The aim is the strain along [0001] under uniaxial stress giving ScFeGe (P-62m) a mean nearest-neighbour distance of 2.5795 Å, within 0.0007 Å, found by PBE calculations in GPAW 26.7.0. Values exist only at -1.6, -0.8, 0, +0.8 and +1.6 %, with no intermediate settings.

The search starts at 0 %, with 2.5830 Å. It is known that stretching a crystal usually moves its atoms apart. As the value obtained so far is too high, -1.6 % is chosen next and yields 2.5770 Å. A straight line through the last two runs reaches the target at about -0.93 %, and the nearest available setting, -0.8 %, gives 2.5797 Å. The result matches the target of 2.5795 Å within the tolerance, so the search ends after three runs.